We asked at which pressure the mean nearest-neighbour distance of Cd5Te4Se (I4/mmm) reaches 2.894 Å, to within 0.003 Å, and answered this with r2SCAN calculations in VASP. Runs could be performed only at 0, 1, 2, 3 and 4 GPa.

We started at 0 GPa, which gives 2.931 Å.

At this point the value is too high. It is known that pressure usually brings the atoms closer together. Following this, we chose 1 GPa, which gives 2.917 Å.

A straight line through the last two runs reaches the target at about 2.6 GPa. The nearest available setting is 3 GPa, which gives 2.893 Å.

The result falls within the tolerance, which completes the search after three runs.

Each run mentioned in the text appears in the table below, arranged in the order of calculation.

```
pressure (GPa)  mean nearest-neighbour distance (Å)
0                                             2.931
1                                             2.917
3                                             2.893
```